At which biaxial strain in the (100) plane does the mean nearest-neighbour distance of Al2Ru (Fddd) reach 2.549 Å, within 0.002 Å? This section answers the question with PBEsol calculations in the unnamed plane-wave code. Keep in mind that the settings are fixed in advance. Only -1, -0.5, 0, +0.5 and +1 % can be used.

We start at +1 %. This gives 2.584 Å. To correct a value that is too high, we use the fact that stretching a crystal usually moves its atoms apart. This leads to 0 %, and the run gives 2.566 Å. The last two runs define a straight line, which crosses the target at about -0.94 %. At -1 %, the nearest available setting, the result is 2.548 Å. Since this is close enough to 2.549 Å, the search is complete.